The density of SiGe (wurtzite) depends on the biaxial strain in the (0001) plane. Target: 4.045 g/cm³, tolerance 0.008 g/cm³. Each run is an r2SCAN calculation in VASP 6.6.1. Results can be obtained only for -2.4, -1.6, -0.8 and 0 %.

Run 1 at 0 % gives 3.929 g/cm³. It is known that stretching a crystal usually lowers its density. The value is too low, so -0.8 % is the next setting. It gives 3.985 g/cm³. The last two points, joined by a straight line, hit the target near -1.66 %. Next run: -1.6 %. Result: 4.040 g/cm³. This is within the tolerance. The search ends after three runs.

The runs above are summarized in the table below, oldest first.

```
strain (%)  density (g/cm³)
0                     3.929
-0.8                  3.985
-1.6                  4.040
```